## NaS (P6_3/mmc): band gap against biaxial strain in the (0001) plane

The question is what biaxial strain in the (0001) plane brings the band gap of NaS (P6_3/mmc) to 1.783 eV, give or take 0.007 eV. It is settled by r2SCAN calculations in VASP. No setting other than 0, +1, +2 and +3 % can be run.

At 0 %, the first calculation gives 1.652 eV. The first run used the setting at one end of the range, and its value was too low. Only settings on one side remain, so +2 % is next. It gives 1.746 eV. Drawing a straight line through the last two results puts the target near +2.8 %. At +3 %, the nearest available, the value is 1.785 eV. This lies close enough to the target of 1.783 eV, and the search stops after three runs.

Each run is listed below in the order it was done.

| strain (%) | band gap (eV) |
|---|---|
| 0 | 1.652 |
| 2 | 1.746 |
| 3 | 1.785 |